**Search over the share of Ni replaced by Co for a target formation energy of VNi4Mo (C2/m)**

The aim of this part was to find the share of Ni replaced by Co at which the formation energy of VNi4Mo (C2/m) reached -0.02 eV/atom, within 0.01 eV/atom. To answer this, calculations were run with PBE in Quantum ESPRESSO 7.5. The only settings at which runs could be carried out were 0, 25, 50, 75 and 100 %.

The first setting tried was 25 %, and the result was -0.12 eV/atom.

The value was below the target. Since one run could not show the direction, a second run was made at 75 %, which gave -0.02 eV/atom.

Since this lay within the tolerance, no further runs were needed, and two runs had been made in total.